We screen 8 crystals of space group Cmcm for a minimum direct gap of 2.49 eV, allowing 0.20 eV, with sequential PBE calculations in Quantum ESPRESSO 7.5. A preceding relaxation with PBEsol provides the crystal structures used here. The table below lists the mean atomic mass, which we know in advance for all candidates.

```json
[
  {"candidate": "CuAgO", "mean atomic mass (u)": 62.5},
  {"candidate": "MgHgHF3", "mean atomic mass (u)": 47.1},
  {"candidate": "SrZrO3", "mean atomic mass (u)": 45.4},
  {"candidate": "AgNbO3", "mean atomic mass (u)": 49.8},
  {"candidate": "NaNbO3", "mean atomic mass (u)": 32.8},
  {"candidate": "MgHf2O5", "mean atomic mass (u)": 57.7},
  {"candidate": "Ge", "mean atomic mass (u)": 72.6},
  {"candidate": "NaH2ClO", "mean atomic mass (u)": 15.3}
]
```

The choice of candidates follows a trend seen in earlier results for crystals of space group Cmcm. In these, a higher mean atomic mass usually comes with a smaller minimum direct gap. We start with AgNbO3 and obtain a minimum direct gap of 0.94 eV. This is too low, so we turn to a crystal with a lower mean atomic mass: NaNbO3, with a mean atomic mass of 32.8 u, gives 1.87 eV. A linear estimate from the last two results places the target near a mean atomic mass of 21.5 u. The nearest remaining candidate, NaH2ClO with 15.3 u, yields 5.27 eV. The search ends here without a match. Taken together with the rule that guides the search, the results so far place the wanted crystal at a mean atomic mass between 15.3 u and 32.8 u, yet none of the untried candidates lies in that range. The closest result is that of NaNbO3, with 1.87 eV.